Exercise: find the pressure for which the lattice parameter b of KScSn2O6 (Amm2) equals 5.46 Å to within 0.01 Å. We use PBEsol, as implemented in GPAW. The calculations are limited to the settings 0, 4, 8 and 16 GPa.

Start with a run at 4 GPa. This gives 5.58 Å. We have a value that is too high. It is known that pressure usually shortens the lattice parameters. That points the search toward 8 GPa. With 8 GPa we obtain 5.53 Å. From the last two points, a straight line predicts the target at roughly 13.6 GPa. We choose 16 GPa, which is closest. The result is 5.46 Å. The tolerance is met. The search took three runs.